## The share of Bi replaced by Sb that gives GeSnBi4Se8 (single layer) a chosen formation energy

For GeSnBi4Se8 (single layer), the formation energy depends on share of Bi replaced by Sb. The aim is a value of -0.3374 eV/atom, within 0.0050 eV/atom. The calculations are done with MACE-MPA-0 in MACE. The settings at which a calculation may be performed are restricted to 0, 25, 50, 75 and 100 %.

The search begins at 50 %. There the value is -0.3146 eV/atom.
The value is too high. With one run, the direction is open. A second run at 0 % yields -0.3642 eV/atom.
A linear estimate puts the target near 27 %. The nearest setting available is 25 %. There the result is -0.3383 eV/atom.
This result is within the tolerance. In total the search used three runs.